The aim is to find the strain along [0001] under uniaxial stress at which the uniaxial stress of In2AsP (R3m) reaches -0.3 GPa, within 0.1 GPa. This is determined by a series of GFN1-xTB calculations in tblite. Within this study, a crystal can be evaluated at -1, -0.5, +0.5 and +1 % only.

The search begins at -1 %, where the result is -0.7 GPa.

The result up to this point is too low. Given that more stretching needs more tensile stress, the setting -0.5 % is examined next. It gives -0.3 GPa.

This value satisfies the tolerance, and the search therefore ends.